Thickness of a film with (110) faces as a control on the net spin moment per atom of Fe (bcc)

Which thickness of a film with (110) faces gives Fe (bcc) a net spin moment per atom of 2.57 μB, within 0.01 μB? We answer this with RPBE calculations in VASP. PBEsol supplies the relaxed structures on which these calculations rest. We restrict the search to 5.9, 7.9, 9.9 and 11.9 Å, since these are the only settings at which a run is possible.

Our first setting is 11.9 Å. It gives 2.30 μB. Our first choice is the setting at one end of the range, and the result is too low. Only one side is left to search. We continue with 9.9 Å, which gives 2.34 μB. The value approaches the target but does not reach it. At 7.9 Å, further along, we get 2.41 μB. That brings us closer without reaching the target. We go further, to 5.9 Å, which gives 2.57 μB. This is within the tolerance, so the search stops here.